### The pressure at which Ba2TiSnO6 (P4/mmm) reaches a target density

We look for the pressure at which the density of Ba2TiSnO6 (P4/mmm) reaches 6.74 g/cm³ within 0.03 g/cm³, and answer this with PBE calculations in VASP. Calculations are possible at 0, 4, 8 and 16 GPa and at no intermediate or further settings.

We start at 0 GPa and obtain 6.41 g/cm³.

So far the result is too low, and pressure raises the density. The search therefore continues with 8 GPa and obtains 6.73 g/cm³.

This lies within the tolerance of the target, so the search ends.